In this example we had 10 crystals of space group Pnma and wanted to find one with a volume per atom of 13.89 Å³, within 0.50 Å³. We calculated the volume per atom with PBE+U in VASP, one candidate at a time. The table below lists the mean atomic mass of each candidate, which was already known before the search.

```
candidate  mean atomic mass (u)
NaVGeO4                   30.08
MgNiSiO4                  25.01
MgVCoO4                   28.31
Gd2ErNi                  135.11
CaVFeO4                   30.12
ZnNiSiO4                  30.88
CoAu2O4                   73.84
GdIrSn                   156.06
TmCrO3                    53.78
TaVO5                     44.56
```

From earlier results we knew that, for crystals of space group Pnma, the volume per atom mostly rose with the mean atomic mass. So when we needed a larger volume per atom, we looked at candidates with a higher mean atomic mass.

Our first calculation was for MgNiSiO4, which gave 10.51 Å³.

Since the value was too low, the next candidate needed a higher mean atomic mass. We took TmCrO3 (53.78 u), which gave 11.10 Å³.

Too low. We moved to a crystal with a higher mean atomic mass and chose CoAu2O4, at 73.84 u. Its result was 13.76 Å³.

That was close enough, and we had found the crystal we were after.